Among 9 crystals that contain palladium, a crystal with a density of states near the Fermi level of 0.81 states/eV per atom, within 0.02 states/eV per atom, is sought. Each density of states near the Fermi level comes from an AM05 calculation in Elk, done one candidate after another. Before these calculations, all structures were relaxed with r2SCAN.

The mean atomic mass of each candidate is already known and is listed below.

```
candidate         structure  mean atomic mass (u)
KPdF3      cubic perovskite                  40.5
PdPtSi2              P2_1/m                  89.4
PdH               rock salt                  53.7
Sr2PdSe3               Immm                  86.4
PdTe            zinc blende                 117.0
PdTe               wurtzite                 117.0
PdTe              rock salt                 117.0
AuPdSn2               P-3m1                 135.2
PdTe              NiAs type                 117.0
```

The choice is guided by earlier results for crystals that contain palladium: those with a higher mean atomic mass mostly have a higher density of states near the Fermi level. The first candidate is KPdF3, with a density of states near the Fermi level of 0.26 states/eV per atom. Since the result is too low, PdTe (zinc blende) is chosen for its higher mean atomic mass (117.0 u). It gives 0.82 states/eV per atom. That value lies within the tolerance, and the search among crystals ends here after two runs.